Among 12 crystals that contain antimony, one with an effective hole mass of 1.5 mₑ, within 0.1 mₑ, is sought. The effective hole mass is calculated for one candidate after another with r2SCAN+D3(BJ) in VASP.

The candidates are listed below together with their band gap, taken from earlier calculations.

\begin{tabular}{lr}
\hline
candidate & band gap (eV) \\
\hline
Bi3SbTe3Se3 (Cm) & 0.4 \\
BiSb5Te9 (Cm) & 0.4 \\
ScSbTeSe2 (R3m) & 0.9 \\
Al3SbAs2 (P3m1) & 0.8 \\
Sb2S2O (C2/m) & 1.4 \\
Sb4Se3S3 (P2/m) & 0.3 \\
BiSb3Te6 (Pm) & 0.5 \\
In4Sb4Se3S (Cm) & 1.1 \\
Al4Sb2AsP (P-42m) & 1.0 \\
AlSbAs2 (Pmn2\_1) & 0.9 \\
Sb8Te5SeS6 (Pm) & 0.6 \\
Bi3SbTe3SeS2 (Cm) & 0.5 \\
\hline
\end{tabular}

Earlier results for crystals that contain antimony indicate that a larger band gap mostly comes with a larger effective hole mass, and the candidates are chosen with this in mind.

1. An effective hole mass of 0.6 mₑ is obtained for the first candidate, Sb8Te5SeS6.
2. This is too low, so a crystal with a larger band gap is taken next: In4Sb4Se3S, with 1.1 eV. It gives 0.8 mₑ.
3. The value lies below the target. The next candidate, Sb2S2O, has a larger band gap (1.4 eV) and yields 1.4 mₑ.

With this result, the search is concluded. This crystal meets the target.